At which share of Br replaced by Cl does the band gap of K2PdBr4 (P4/mmm) come to 1.39 eV, within 0.02 eV? Calculations with rSCAN in Quantum ESPRESSO answer this. All calculations used structures that had been relaxed beforehand with PBEsol. The available settings are limited to 0, 25, 75 and 100 %, and no runs are possible between or beyond them.

We start at 100 %, which gives 1.73 eV. The starting setting sat at the edge of what is available, and the value it produced is too high. That leaves only settings on one side. Running 75 % next gives 1.59 eV. A straight line through the last two runs reaches the target at about 39 %. The nearest available setting is 25 %, which gives 1.43 eV.

Going the same way, further than before, the run at 0 % gives 1.38 eV. This meets the tolerance, and no further runs are needed. Interpolation between the runs puts the exact value of 1.39 eV at about 5.0 %.

For reference, all runs are collected in the following table in the order they were made.

```
share replaced (%)  band gap (eV)
100                          1.73
75                           1.59
25                           1.43
0                            1.38
```